### Which of the crystals of space group Pmm2 had the density we wanted

The question was which of 12 crystals of space group Pmm2 had a density of 6.28 g/cm³, within 0.20 g/cm³. We calculated the density one candidate at a time, with PBEsol in GPAW.

The mean atomic mass of every candidate was already known and was listed as follows.

| candidate | mean atomic mass (u) |
|---|---|
| BaCaCu2Si2 | 60.11 |
| ZrTaGe2 | 104.36 |
| GaCu6Pb | 82.27 |
| Ba2TaBiO6 | 76.06 |
| HfTiZn2Cd2Pd2 | 99.35 |
| TiMoN2 | 42.96 |
| Cu6GeSn | 71.58 |
| ZrHf2SnO8 | 57.91 |
| ZrTiNb2Si4 | 54.66 |
| LiScTeS | 52.89 |
| ZrTiTa2Si4 | 76.67 |
| Sr2Al2GaGe | 61.93 |

Earlier work on crystals of space group Pmm2 had shown that a higher mean atomic mass mostly meant a higher density, so we chose accordingly.

The first candidate was ZrHf2SnO8, and its density came out as 8.66 g/cm³. The value was too high. Next came LiScTeS, a crystal with a lower mean atomic mass (52.89 u), and it gave 4.05 g/cm³. Going by a straight line through the two latest results, we wanted a mean atomic mass near 55.32 u. That pointed to ZrTiNb2Si4, with 54.66 u, which gave 5.80 g/cm³. Here is how this one ended. We were aiming for 6.28 g/cm³, and by then the results and the search rule had narrowed the mean atomic mass to the range from 54.66 u to 57.91 u. None of the candidates still untried fell inside it, so the search stopped. The closest value came from ZrTiNb2Si4, with 5.80 g/cm³.